The aim is to find the biaxial strain in the (100) plane at which CaCuO2 (P4/mmm) attains a volume per atom of 12.19 Å³, to within 0.03 Å³. Calculations with PET-OMat-S in UPET 0.3.1 provide the answer. We restrict the runs to -1, 0, +1 and +2 %, and no intermediate settings are computed.

Starting at 0 %, we find 12.01 Å³.

The current result is too low, and stretching a crystal usually gives it more volume. The next run therefore uses +1 % and yields 12.18 Å³. This is within the tolerance of the target value, so the search ends.